Screening crystals of space group P6_3/mmc that contain magnesium by mean nearest-neighbour distance

Which of 9 crystals of space group P6_3/mmc that contain magnesium has a mean nearest-neighbour distance of 3.179 Å, within 0.010 Å? The mean nearest-neighbour distance is calculated for one candidate at a time with LDA in Quantum ESPRESSO 7.5. The mean atomic mass of each candidate is already known:

\begin{tabular}{lr}
\hline
candidate & mean atomic mass (u) \\
\hline
MgAl3 & 26 \\
MgTl3 & 159 \\
Mg3Al & 25 \\
SrMg2 & 45 \\
BaMg2 & 62 \\
LaMg2 & 63 \\
YMg2 & 46 \\
Mg & 24 \\
CaMg2 & 30 \\
\hline
\end{tabular}

The candidates are crystals of space group P6_3/mmc that contain magnesium. In earlier results for such crystals, a higher mean atomic mass mostly went with a larger mean nearest-neighbour distance. This rule guides the search.

LaMg2 goes first and gives 3.191 Å.

That is too high. The next candidate has a lower mean atomic mass. It is BaMg2, at 62 u, and it gives 3.325 Å.

This is a step away from the target, contrary to the rule of thumb. The mean atomic mass of BaMg2 did not predict it well. The search continues. Since the value is too high, a candidate with a lower mean atomic mass is chosen. Mg (24 u) gives 3.118 Å.

By a straight line through the last two results, the target lies near a mean atomic mass of 35 u. CaMg2 comes closest among the rest (30 u) and gives 3.176 Å.

CaMg2 gives 3.176 Å, which meets the target of 3.179 Å. The search needed four runs.